I searched 8 crystals of space group Amm2 for a mean nearest-neighbour distance of 2.628 Å, allowing 0.030 Å either way, calculating one candidate at a time with revTPSS in VASP 6.6.1. The table below gives the known mean atomic mass of every candidate.

| candidate | mean atomic mass (u) |
|---|---|
| BaTiO3 | 46.64 |
| KScSn2O6 | 41.75 |
| B4SbP3 | 32.24 |
| B4BiP3 | 43.14 |
| KTiSn2O6 | 42.04 |
| In4AsP3 | 78.39 |
| B4AsP3 | 26.39 |
| Ag5AuSn2 | 121.72 |

The choice of candidates follows earlier results for crystals of space group Amm2: there, those whose mean atomic mass is higher mostly have a mean nearest-neighbour distance that is larger as well. I started with BaTiO3, whose mean nearest-neighbour distance came out as 2.144 Å. The result was below the target, so the next run was Ag5AuSn2, with its higher mean atomic mass of 121.72 u. It gave 2.908 Å. The result was above the target, so the next run was In4AsP3, with its lower mean atomic mass of 78.39 u. It gave 2.574 Å. The search ended with no crystal found. From the rule I followed and the values collected so far, I expected the mean atomic mass of the wanted crystal to fall between 78.39 u and 121.72 u. No candidate left untried has a mean atomic mass in that interval. Of the crystals I did compute, In4AsP3 came closest, with 2.574 Å.